Searching crystals that contain rubidium for a given minimum direct gap

The aim is to find, among 10 crystals that contain rubidium, one with a minimum direct gap of 2.8 eV, within 0.1 eV. Candidates are calculated one by one with WC in Quantum ESPRESSO 7.5. Atomic positions and cells were first relaxed with PBEsol. The mean atomic mass of each candidate is already known:

```
candidate  structure  mean atomic mass (u)
Rb2SnBr6       Fm-3m                  85.5
RbBiS2          R-3m                  89.6
RbF        rock salt                  52.2
RbLaAu4O8        I-4                  81.4
RbAgCl2       P4/mmm                  66.1
RbO            P-62m                  50.7
RbScS2          R-3m                  48.6
RbAuBr4       P2_1/c                 100.3
RbTlBr4       P2_1/c                 101.6
Rb2BrClO6         Cm                  38.2
```

Earlier results for crystals that contain rubidium suggest that a higher mean atomic mass usually comes with a smaller minimum direct gap. The search uses this.

First: RbLaAu4O8. Result: 1.7 eV. Below the target. RbAgCl2 has a lower mean atomic mass, 66.1 u, and gives 2.3 eV. A straight line through the last two results puts the target at a mean atomic mass of about 53.3 u. RbF comes nearest among those left, at 52.2 u, and gives 5.8 eV. The search for 2.8 eV ends without a match. Results so far and the search rule point to a mean atomic mass between 52.2 u and 66.1 u. None of the remaining candidates lies there. Of all three runs, the one for RbAgCl2 came closest, at 2.3 eV.